**The biaxial strain in the (001) plane at which V4Pd5Pt3 (C2) attains a given density**

For V4Pd5Pt3 (C2), the aim is a density of 12.641 g/cm³, within 0.020 g/cm³, by adjusting the biaxial strain in the (001) plane. Each run is calculated with r2SCAN in VASP 6.6.1. Runs could be performed at 0, +1.5, +3 and +4.5 % and at no other settings.

The search starts at +3 %, which gives 12.501 g/cm³.

The result is too low, and because stretching a crystal usually lowers its density, the search moves to +1.5 %, where the value is 12.654 g/cm³. This lies within the tolerance, and the search ends after two runs.